We looked for a crystal among 15 films with (10-11) faces that contain boron whose density of states near the Fermi level is 0.365 states/eV per atom, within 0.006 states/eV per atom, calculating one candidate at a time using PBEsol in the unnamed plane-wave code. The table lists the mean nearest-neighbour distance of the candidates, as obtained in earlier calculations.

```
candidate,crystal structure,film,mean nearest-neighbour distance (Å)
NbB2(10-11),P6/mmm,12.5 Å,1.9667
Mg3Sc2B10(10-11),–,"11 Å, Sc at the surface",1.9502
HfVB4(10-11),–,"8 Å, Hf at the surface",1.8859
Mn2Al3B10(10-11),–,"10 Å, Mn at the surface",1.8905
TaVB4(10-11),–,"8 Å, Ta at the surface",1.8768
ZrB2(10-11),–,"13 Å, Zr at the surface",2.0213
AlB2(10-11),–,"10 Å, Al at the surface",1.8957
Hf5Ti2B14(10-11),–,"15 Å, Ti at the surface",1.9994
Zr2TiB6(10-11),–,"13 Å, Ti at the surface",2.0085
Hf5V2B14(10-11),–,"15 Å, V at the surface",1.9905
Zr2HfB6(10-11),–,"13 Å, Hf at the surface",2.0224
Mg3Au2B10(10-11),–,"11 Å, Au at the surface",1.9233
VB2(10-11),–,"8 Å, V at the surface",1.8675
HfB2(10-11),P6/mmm,10.6 Å,1.9997
TiVB4(10-11),–,"8 Å, Ti at the surface",1.8788
```

Earlier data on films with (10-11) faces that contain boron point the way here. Those with a larger mean nearest-neighbour distance mostly show a lower density of states near the Fermi level. Starting with Zr2TiB6(10-11), the calculated density of states near the Fermi level is 0.247 states/eV per atom. Too low, so we looked for a smaller mean nearest-neighbour distance. The choice is Mn2Al3B10(10-11), whose mean nearest-neighbour distance is 1.8905 Å, and the result is 0.296 states/eV per atom. The value falls short, which points to a crystal with a smaller mean nearest-neighbour distance. Next is VB2(10-11) (1.8675 Å), giving 0.366 states/eV per atom. This crystal is the one we were looking for, so the search stops here.